Which of 14 crystals of space group P4/mmm has an elastic constant C44 of 29.59 GPa, within 5.00 GPa? We calculate the elastic constant C44 with PBE in VASP 6.6.1, one candidate at a time.

The table below lists the volume per atom of every candidate, taken from earlier calculations.

| candidate | volume per atom (Å³) |
|---|---|
| Sr2ZrSnO6 | 14.233 |
| ZnSnPF | 19.537 |
| Ba2Sn3PbO9 | 14.412 |
| YSc2AlN4 | 11.852 |
| KTlI2 | 40.142 |
| La2AlRuO6 | 11.844 |
| Yb2SO | 18.455 |
| TaCo2Ru | 12.982 |
| FeAg | 15.040 |
| BaCaHf2O6 | 14.308 |
| GeSnSeS | 24.138 |
| Sr2ZrNbO6 | 13.972 |
| AuPt | 16.709 |
| TaNb2AlW4 | 16.779 |

Earlier results for crystals of space group P4/mmm guide the search. In these crystals, the elastic constant C44 is mostly lower when the volume per atom is larger.

The first candidate, TaNb2AlW4, gives 75.68 GPa.

A larger volume per atom should bring the value down, so we try ZnSnPF (19.537 Å³) and find 17.20 GPa.

Joining the last two results by a straight line, we expect the target at a volume per atom of about 18.953 Å³. Yb2SO, at 18.455 Å³, lies nearest and gives 44.71 GPa.

The search ends here without a match. The results so far, together with the rule that guides the search, place the wanted crystal at a volume per atom between 18.455 Å³ and 19.537 Å³, but none of the untried candidates falls in that range. The closest result is that of ZnSnPF, at 17.20 GPa.